## Searching crystals of space group P-4m2 that contain tellurium for a chosen mean nearest-neighbour distance

Which of these 9 crystals of space group P-4m2 that contain tellurium reaches a mean nearest-neighbour distance of 2.4742 Å? A miss of up to 0.0200 Å is allowed. We compute the mean nearest-neighbour distance of one candidate after another, using MACE-MPA-0 in MACE.

The mean atomic mass of each candidate is known in advance. Here it is.

<table>
<tr><th>candidate</th><th>mean atomic mass (u)</th></tr>
<tr><td>MgZn2PbTe4</td><td>109</td></tr>
<tr><td>Zn3CdTe2S2</td><td>78</td></tr>
<tr><td>HgPbTe2</td><td>166</td></tr>
<tr><td>MnCdTe2</td><td>106</td></tr>
<tr><td>MgMnTe2</td><td>84</td></tr>
<tr><td>CdHgTeS</td><td>118</td></tr>
<tr><td>Ga3CuP2Te2</td><td>74</td></tr>
<tr><td>Pb2TeSe</td><td>155</td></tr>
<tr><td>MgZn2HgTe4</td><td>108</td></tr>
</table>

We use a rule from earlier results for crystals of space group P-4m2 that contain tellurium. A higher mean atomic mass usually comes with a larger mean nearest-neighbour distance. This guides the choice.

We begin with MnCdTe2. It gives 2.8008 Å. This is above the target. Next comes Ga3CuP2Te2, whose mean atomic mass is lower: 74 u. It gives 2.4676 Å. That is the crystal we wanted. It took two runs.